Which of these 9 phosphorus-doped crystals that contain nitrogen has a gap between filled and empty levels of 2.1 eV, within 0.1 eV? To find out, we calculate the gap between filled and empty levels candidate by candidate, with PBE in Quantum ESPRESSO.

For reference, we list the distance to the site's neighbours of each candidate. These values come from earlier calculations.

| candidate | crystal structure | defect | mean distance to neighbours (Å) |
|---|---|---|---|
| Li2CN2 | I4/mmm | P-doped, cell of 45 atoms | 1.6464 |
| In4AsN3 | P-43m | P-doped, cell of 32 atoms | 2.5685 |
| Al2GaN3 | P3m1 | P-doped, cell of 48 atoms | 2.1856 |
| Na2LiC3N3O3 | Cm | P-doped, cell of 36 atoms | 1.6078 |
| YN | rock salt | P-doped, cell of 32 atoms | 2.6153 |
| GaN | wurtzite | P-doped, cell of 36 atoms | 2.2317 |
| AlGa4InN6 | P3m1 | P-doped, cell of 48 atoms | 2.2116 |
| GaInN2 | P3m1 | P-doped, cell of 36 atoms | 2.3509 |
| NaNO3 | R32 | P-doped, cell of 45 atoms | 1.4939 |

The choice is guided by what earlier results show for phosphorus-doped crystals that contain nitrogen. Within this group, a larger distance to the site's neighbours mostly comes with a smaller gap between filled and empty levels.

We start the search with P-doped YN and obtain 0.1 eV. This is too low, so we turn to a crystal with a smaller distance to the site's neighbours: P-doped AlGa4InN6, whose distance to the site's neighbours is 2.2116 Å. It gives 0.8 eV. That lies below the target, so we look for a smaller distance to the site's neighbours. The choice is P-doped Li2CN2, whose distance to the site's neighbours is 1.6464 Å, and the result is 3.2 eV. Since the value is too high, the next candidate should have a larger distance to the site's neighbours. We take P-doped Al2GaN3, with 2.1856 Å, which gives 1.7 eV. So the search ends without a match. Taking the results so far together with the rule that guided the search, the crystal we want should have a distance to the site's neighbours between 1.6464 Å and 2.1856 Å, yet none of the candidates we have not tried falls in that range. The closest we came was P-doped Al2GaN3, at 1.7 eV.